# Finding the biaxial strain in the (0001) plane that gives GaBAsP (P3m1) a target density

For GaBAsP (P3m1), the biaxial strain in the (0001) plane is varied until the density comes to 4.72 g/cm³ within 0.01 g/cm³. Runs use UPET with PET-MAD-S 1.6. Each run must use one of the following settings: -2.4, -1.6, -0.8 and 0 %.

The first run, at 0 %, gives 4.61 g/cm³. So far the value is too low. Given that stretching a crystal usually lowers its density, -0.8 % is run next and produces 4.66 g/cm³.

A straight line through the last two runs reaches the target at about -1.76 %. The nearest available setting, -1.6 %, gives 4.72 g/cm³. This meets the target 4.72 g/cm³ within the tolerance. The search ends here, after three runs.